### Adjusting the volume per atom of ZrTi3O8 (Cmmm) by varying the biaxial strain in the (010) plane

Here the aim is to adjust the biaxial strain in the (010) plane until the volume per atom of ZrTi3O8 (Cmmm) comes within 0.020 Å³ of 10.969 Å³. Each run is a calculation with PET-OMat-S in UPET 0.3.1. Only the settings -2.4, -1.6, -0.8 and 0 % are available for the calculations.

Our starting point is 0 %, which gives 11.278 Å³. The current value is too high. From physics we expect the following: stretching a crystal usually gives it more volume. Following this, we continue with -0.8 % and obtain 11.128 Å³. A straight line through the last two results reaches the target at about -1.65 %. The nearest available setting is -1.6 %, which gives 10.979 Å³. This lies within the tolerance, and we stop the search at this point.